This part of the work searches over biaxial strain in the (0001) plane for VAlC2 (P3m1) until its density matches 4.034 g/cm³ to within 0.010 g/cm³, using PET-OMAD-S calculations in UPET. The available settings are -2, -1, 0, +1 and +2 %, and nothing in between can be run.

At +1 %, the starting point, the result is 4.011 g/cm³. Our current value is too low, and stretching a crystal usually lowers its density. That tells us which side to search, so the next setting was -1 %, giving 4.125 g/cm³. The target lies between the results at -1 % and +1 %, so we went to 0 %, in between. It gives 4.067 g/cm³. The search ends without a match. The target of 4.034 g/cm³ falls between the results for 0 % and +1 %, two neighbouring settings, yet both miss the tolerance. +1 % comes closest at 4.011 g/cm³, and interpolating linearly puts the target at roughly +0.6 %.